**Selection by effective electron mass among crystals that contain germanium**

The task is to find which of 10 crystals that contain germanium has an effective electron mass of 0.637 mₑ, within 0.020 mₑ. The effective electron mass is calculated for one candidate at a time with PBE in VASP 6.6.1.

The candidates and their band gap, as obtained in earlier calculations, are as follows.

\begin{tabular}{lr}
\hline
candidate & band gap (eV) \\
\hline
SiGeO4 (Cm) & 4.096 \\
Cs2TiGe3O9 (P6\_3/m) & 2.976 \\
LiGe2BiO6 (P4/mmm) & 0.516 \\
SiGeO4 (P321) & 3.655 \\
HfSiGePbO8 (P2) & 1.170 \\
Zr2HfGeO8 (Imm2) & 2.117 \\
GeC2O6 (C2) & 4.097 \\
SiGeSN2 (Cm) & 2.874 \\
Ge2SnTe2S (Cm) & 0.603 \\
Zn3GeO4 (P3m1) & 0.590 \\
\hline
\end{tabular}

Among crystals that contain germanium, a larger band gap has in earlier results mostly gone with a larger effective electron mass, and the selection is made accordingly.

The search began with SiGeSN2. Its effective electron mass came out as 0.450 mₑ. The result falls short of the target. The next candidate is therefore SiGeO4 (Cm), whose band gap is larger at 4.096 eV. Its result was 0.648 mₑ. SiGeO4 (Cm) meets the target of 0.637 mₑ, with 0.648 mₑ. The search took two runs.